## Determination of the biaxial strain in the (010) plane required for a given mean nearest-neighbour distance of WMoAs2P2 (Cm)

The target is a mean nearest-neighbour distance of 2.378 Å for WMoAs2P2 (Cm), with a tolerance of 0.001 Å. The biaxial strain in the (010) plane is varied between runs, each calculated with PET-OMat-S in UPET 0.3.1. At settings other than 0, +0.75, +1.5 and +2.25 %, no runs could be done.

The first run, at +1.5 %, gives 2.393 Å. It is known that stretching a crystal usually moves its atoms apart. With the current value too high, the search therefore moves to 0 %, where the result is 2.378 Å. The deviation from the target is now within the tolerance, and the search is concluded.